This section locates the share of Hf replaced by Zr at which the calculated density of HfPbO3 (P4mm) equals 9.7 g/cm³, within 0.1 g/cm³. All runs use PBEsol in VASP 6.6.1. Runs can be carried out only at 0, 25, 50, 75 and 100 %, with no intermediate settings.

A first calculation at 50 % returns 9.1 g/cm³. This is too low, and one run does not show which direction raises it. A second run at 25 % gives 9.7 g/cm³. No further adjustment is required, as this result meets the tolerance.